## Finding the share of P replaced by N that gives AlP (zinc blende) a target longitudinal speed of sound

The question here is at which share of P replaced by N the longitudinal speed of sound of AlP (zinc blende) reaches 7.99 km/s, within 0.10 km/s, and we answer it with PBEsol calculations in Quantum ESPRESSO. Runs are only possible at the following settings: 0, 25, 50, 75 and 100 %.

The first run, at 25 %, gives 8.31 km/s. This is too high, and a single run does not tell us which way to go, so a second run is made at 75 %. It gives 9.44 km/s. From a straight line through the previous two points, the target should lie at roughly 11 %. Running at the nearest setting, 0 %, gives 7.93 km/s. This meets the tolerance, and the search is finished.